For Al2SbP (R3m), the question is at which pressure the minimum optical phonon frequency reaches 66.2 cm⁻¹, within 0.6 cm⁻¹. Calculations with r2SCAN in VASP answer it one run at a time. It helps to keep in mind that the calculations cover just 0, 2, 4 and 8 GPa, and nothing beyond these settings.

Starting at 0 GPa, the calculation returns 79.0 cm⁻¹. The first run already used a setting at one end of the available range, and its result came out too high. That leaves only settings on one side to try, so the next run uses 2 GPa. It gives 76.2 cm⁻¹. If the result changed in a straight line, the target would lie at about 9.1 GPa. The run at 8 GPa, the nearest available setting, gives 66.3 cm⁻¹. The value now falls within the accepted range around the target, so the search is complete after three runs.

For reference, all the runs mentioned so far are collected here in the order they were made.

| pressure (GPa) | min. optical phonon at Γ (cm⁻¹) |
|---|---|
| 0 | 79.0 |
| 2 | 76.2 |
| 8 | 66.3 |